# Searching crystals that contain lead for a given shear modulus

The runs below search 12 crystals that contain lead for one whose shear modulus is 86.18 GPa, allowing 3.00 GPa either way. Each run covers one candidate and uses r2SCAN in the unnamed plane-wave code.

For each candidate, the formation energy is already known from previous calculations. These values are listed below.

```
candidate,structure,formation energy (eV/atom)
CaSn2PbO6,P4/mmm,-1.9384
SiPb,NiAs type,0.6102
CdAg2PbTeS3,Cm,-0.3042
BaPbO3,cubic perovskite,-1.8992
RbPbI3,cubic perovskite,-1.2355
SnPbO3,cubic perovskite,-1.5456
SiGePb2O8,Cmm2,-1.5287
CdCu2PbTeS3,Cm,-0.3740
Sr2HfPbO6,Fm-3m,-2.7221
GeSnPb4,P3m1,0.1903
FeCo2Pb,Heusler,0.2754
Ba3ZrPb2O9,P-3m1,-2.4812
```

Among crystals that contain lead, earlier results suggest that the shear modulus mostly falls as the formation energy rises. The search uses this to choose the next candidate.

The search begins with SiPb, which gives 19.83 GPa.

Too low, so the next choice is SnPbO3, whose formation energy is lower (-1.5456 eV/atom). The result is 92.82 GPa.

By a linear estimate from the last two results, the target corresponds to a formation energy near -1.3495 eV/atom. The closest remaining candidate is RbPbI3 (-1.2355 eV/atom), which yields 7.30 GPa.

Drawing a straight line through the last two points gives a formation energy of roughly -1.5215 eV/atom for the target, and the nearest remaining candidate, SiGePb2O8 (-1.5287 eV/atom), yields 86.80 GPa.

This crystal fits the search, and no further candidates are needed.